The task is to locate the pressure for which the volume per atom of YAl2Si2 (P-3m1) equals 18.545 Å³, with a tolerance of 0.090 Å³. All runs use SevenNet-0 in SevenNet 0.13.0. Because the runs were restricted to 0, 2, 4, 6 and 8 GPa, intermediate settings are not considered here.

At 4 GPa, the initial calculation yields 19.269 Å³. It is known that pressure lowers the volume per atom. With the current value too high, the search therefore continues at 6 GPa, where the result is 18.869 Å³. A straight line through the last two runs reaches the target at about 7.6 GPa. The nearest available setting is 8 GPa, which gives 18.506 Å³. This lies within the tolerance, and the search ends.